# Tuning the density of Ir (fcc) by biaxial strain in the (001) plane

The density of Ir (fcc) is to reach 23.48 g/cm³, within 0.08 g/cm³, by a suitable choice of biaxial strain in the (001) plane. Calculations with PBEsol in VASP 6.6.1 find it. The search is restricted to -3, -1.5, 0, +1.5 and +3 %, since no other settings can be run.

Start at 0 %: the result is 22.66 g/cm³. So far the result is too low, and stretching a crystal usually lowers its density. This points to -3 %, which gives 23.51 g/cm³. This lies within the tolerance, so the search ends after two runs. Between the runs, an interpolation puts exactly 23.48 g/cm³ at about -2.89 %.